At which strain along [110] under uniaxial stress does the band gap of BaZr2PbO6 (P4/mmm) reach 3.285 eV, within 0.020 eV? This was determined by LDA calculations in GPAW. Runs can be carried out at -4.5, -3, -1.5 and 0 % and at no other settings.

The value obtained at 0 %, the starting point, is 3.337 eV.

With the first run at the outermost setting and its value too high, only settings on the opposite side are left to consider. The next run, at -1.5 %, gives 3.255 eV.

Neither -1.5 % nor 0 %, the two neighbouring settings whose results enclose 3.285 eV, comes within the tolerance. The nearer result belongs to -1.5 % and amounts to 3.255 eV. A linear estimate between the two points gives about -1.0 % for the target.